**Search among films with (010) faces for a given density of states near the Fermi level**

With PBE in Quantum ESPRESSO, 17 films with (010) faces are calculated one at a time until a density of states near the Fermi level within 0.04 states/eV per atom of 0.38 states/eV per atom is found.

Earlier calculations give the following values of mean nearest-neighbour distance for the candidates.

| candidate | crystal structure | film | mean nearest-neighbour distance (Å) |
|---|---|---|---|
| Ge3Pb3Se2O10(010) | – | 10 Å, Se at the surface | 2.04 |
| Ti2Al3Si(010) | – | 12 Å, Si at the surface | 2.73 |
| CoNiCu(010) | Imm2 | 9.0 Å | 2.45 |
| HfTiSi2(010) | Pmc2_1 | 5.1 Å | 2.52 |
| CoNiSiGe(010) | Pmn2_1 | 15.9 Å | 2.31 |
| ZrTiNi2(010) | – | 10 Å, Ti at the surface | 2.55 |
| AgW2(010) | Fmmm | 4.4 Å | 2.60 |
| Ni2SiGe(010) | Pmn2_1 | 10.7 Å | 2.33 |
| Ta3CN2(010) | Amm2 | 13.8 Å | 2.07 |
| HgPd2Pt(010) | C2/m | 4.4 Å | 2.74 |
| CuAgS2(010) | P2_1/c | 4.8 Å | 2.25 |
| Zr2HfTiN2(010) | Amm2 | 15.4 Å | 2.18 |
| TaNb(010) | Cmme | 4.7 Å | 2.71 |
| ZrTiNbN3(010) | Imm2 | 6.6 Å | 2.13 |
| NbMo(010) | Cmmm | 18.4 Å | 2.76 |
| TiW(010) | Cmmm | 9.1 Å | 2.69 |
| Ca4AgAuSi2(010) | – | 8 Å, Au at the surface | 2.79 |

The choice is guided by earlier results for films with (010) faces: in most of them, a larger mean nearest-neighbour distance is accompanied by a higher density of states near the Fermi level. The search starts with Ca4AgAuSi2(010), which gives 0.50 states/eV per atom. Since the value lies above the target, TaNb(010) is chosen for its smaller mean nearest-neighbour distance of 2.71 Å. Its result is 1.42 states/eV per atom. The result for TaNb(010) moved away from the target, contrary to the working rule, so the mean nearest-neighbour distance is not all that counts. The search continues. Since the value lies above the target, Ta3CN2(010) is chosen for its smaller mean nearest-neighbour distance of 2.07 Å. Its result is 0.37 states/eV per atom. This crystal meets the target of 0.38 states/eV per atom, which concludes the search after three runs.